## Finding the strain along [001] under uniaxial stress that gives AlCo (P2_13) a chosen volume per atom

The volume per atom of AlCo (P2_13) is to be brought to 11.936 Å³, within 0.006 Å³, by a suitable choice of strain along [001] under uniaxial stress. The calculations use PBE in CP2K. Calculations can be run only at the settings -1, -0.5, 0, +0.5 and +1 %, so the answer has to be taken from among these values.

A first run is made at 0 %. It gives 11.992 Å³. Here the value is too high, and stretching a crystal usually gives it more volume. This points to -1 % as the next setting, which yields 11.935 Å³. This meets the target of 11.936 Å³ within the tolerance, and no further runs are needed.